Tuning the change in volume per atom of CuO (P4_2/mmc) by pressure

The question here is at which pressure the change in volume per atom of CuO (P4_2/mmc) comes within 0.200 % of −3.929 %. I answered it with PBE calculations in Quantum ESPRESSO 7.5. Only the settings 2, 4, 6 and 8 GPa are open to calculation here.

At 8 GPa, the first run gives −4.881 %.

The first run was at an extreme setting and gave a value that was too low. Only settings on one side of it remain, so I continued with 4 GPa, which gives −2.360 %.

A straight line through the last two runs reaches the target at about 6.5 GPa. The nearest setting available is 6 GPa, which gives −3.817 %.

This is within the tolerance, so I ended the search here.

The following table repeats each run described above, in the sequence in which it was made.

```
pressure (GPa)  change in volume (%)
8                             −4.881
4                             −2.360
6                             −3.817
```